Target: a mean nearest-neighbour distance of 2.6219 Å for NaMgP (P6_3mc), within 0.0020 Å. Variable: biaxial strain in the (0001) plane. Method: LDA in GPAW. The set of possible settings is fixed. It consists of 0, +0.75, +1.5 and +2.25 %.

First run: 0 %, giving 2.6082 Å. Because stretching a crystal usually moves its atoms apart and the current value is too low, the next setting to try is +0.75 %. This yields 2.6170 Å. From the last two runs, a straight line puts the target at about +1.17 %. At +1.5 % the value is 2.6262 Å. No setting meets the tolerance. +0.75 % and +1.5 % are neighbouring settings. The target 2.6219 Å lies between their results, but neither result is close enough. The closer one is +1.5 %, with 2.6262 Å. A straight line between the two results reaches the target at about +1.15 %.